Locating the biaxial strain in the (0001) plane at which Zn2GeSnO6 (R3) reached the desired volume per atom

We sought the biaxial strain in the (0001) plane at which Zn2GeSnO6 (R3) had a volume per atom of 10.577 Å³, within 0.020 Å³, and answered the question with r2SCAN in the unnamed plane-wave code. No settings other than 0, +1, +2 and +3 % could be used for the runs.

Starting at 0 %, the calculation gave 10.351 Å³. The current result was too low. As stretching a crystal usually gives it more volume, the setting was moved to +1 %, where the value came out at 10.466 Å³.

The last two runs, joined by a straight line, pointed to about +2.0 %. The next run was therefore made at +2 %, the nearest setting available, and gave 10.585 Å³. The result was therefore close enough to the target of 10.577 Å³, and no further runs were made.